Selecting from crystals that contain gallium by Young's modulus

Which of 14 crystals that contain gallium has a Young's modulus of 61.0 GPa, to within 10.0 GPa? Each candidate is calculated in turn with PBEsol in ABINIT 10.8.3. Previously calculated values of the formation energy are as follows for each candidate.

```
candidate           formation energy (eV/atom)
GaBP2 (R3m)                             −0.162
Ga2AsP (P-4m2)                          −0.355
Ga3InSb4 (P-4m2)                        −0.096
GaSb (zinc blende)                      −0.124
ScAlGa2N4 (Cmmm)                        −0.939
AlGaSbP (Pmm2)                          −0.237
YGaN2 (P3m1)                            −0.941
AlGaIn2O6 (P-6m2)                       −2.057
GaAlP2 (P-4m2)                          −0.491
Al2GaPN2 (Cm)                           −0.787
AlGaB2N4 (Cm)                           −0.883
AlGaSbAs (Pmm2)                         −0.215
GaB3P4 (P-43m)                          −0.221
ScGaN2 (R-3m)                           −1.123
```

In earlier results for crystals that contain gallium, those with a higher formation energy have mostly had a lower Young's modulus. This trend, which holds for crystals that contain gallium, is used to guide the choice.

AlGaSbAs is tried first and gives 86.9 GPa. The value is above the target. The next candidate has a higher formation energy: Ga3InSb4, at −0.096 eV/atom, which gives 65.8 GPa. This is the crystal that matches 61.0 GPa, so the search finishes here.